Which strain along [100] under uniaxial stress gives W3MoO12 (I4mm) a volume per atom of 14.114 Å³ within 0.020 Å³? Runs with HSE06 in VASP 6.6.1 answer this. Calculations can be run at -2.4, -1.2, 0, +1.2 and +2.4 % and at no other settings.

At -2.4 % the value is 13.800 Å³. The value so far is too low. Since stretching a crystal usually gives it more volume, the next setting is -1.2 %, which gives 13.841 Å³. Correct direction but too small a step. Run at +1.2 % gives 14.008 Å³. A straight line through the last two results points to about +2.7 %. The nearest setting, +2.4 %, gives 14.108 Å³. That matches 14.114 Å³ within tolerance, and the search stops here, after four runs.